Target transverse speed of sound: 2.36 km/s, within 0.08 km/s. Candidates: 9 crystals of space group Imma. Calculated one by one, MACE-MPA-0, MACE.

Known mean atomic mass for each candidate:

```
candidate  mean atomic mass (u)
TiNbN2                    42.20
Cd2SnO4                   58.22
YNiCu                     70.38
AlCoCu                    49.82
ZnAlInO4                  38.74
MgZnGeS4                  41.51
FeCoB2                    34.10
ZnCdSb2O7                 48.48
HfSnS4                    70.91
```

We pick using a trend seen before in crystals of space group Imma. Those with a higher mean atomic mass mostly have a lower transverse speed of sound. The trend is not assumed beyond crystals of space group Imma.

Run 1 is ZnCdSb2O7. Its transverse speed of sound comes out at 3.55 km/s. The value is too high. With a higher mean atomic mass of 70.38 u, YNiCu is next and gives 2.13 km/s. Under target, so lower mean atomic mass next. Candidate Cd2SnO4, mean atomic mass 58.22 u. Result: 2.44 km/s. Cd2SnO4 meets the target with 2.44 km/s. Done after three runs.